The question was at which share of Sn replaced by Si the density of GeSn (Pmma) would come to 5.48 g/cm³, with a tolerance of 0.08 g/cm³. Calculations with r2SCAN in the unnamed plane-wave code were used to answer it. Only the settings 0, 25, 50, 75 and 100 % were accessible to the calculations.

The first run, at 50 %, gave 4.86 g/cm³. This came out too low, but one run alone did not show the direction, so a second run followed at 0 %, giving 5.50 g/cm³.

This met the requirement, and no further runs were made. Interpolation between the runs placed the exact value of 5.48 g/cm³ at about 1.6 %.